Which of the crystals of two elements has the wanted minimum direct gap

I looked for a crystal among 9 crystals of two elements with a minimum direct gap of 2.094 eV within 0.200 eV, calculating one candidate at a time with PBEsol+D3(BJ) in GPAW 26.7.0. The structures used here were relaxed beforehand with HSE06+D3.

The table gives the known mean atomic mass of each candidate.

```
candidate	structure	mean atomic mass (u)
InSe	P-6m2	96.9
InBr3	C2/m	88.6
CO2	Pnma	14.7
HgSe	Pnma	139.8
SnS2	P2_1/c	60.9
HgS	Pnma	116.3
AuCl3	P2_1/c	75.8
HgO	Pnma	108.3
CF4	C2/c	17.6
```

For crystals of two elements, earlier results show a smaller minimum direct gap mostly in those with a higher mean atomic mass. The search follows this.

I started with HgSe. Its minimum direct gap comes out as 1.429 eV. Since the value is too low, the next choice is HgS, whose mean atomic mass is lower at 116.3 u. The result is 2.059 eV. So this crystal is the one that was wanted, and no further candidates need to be checked.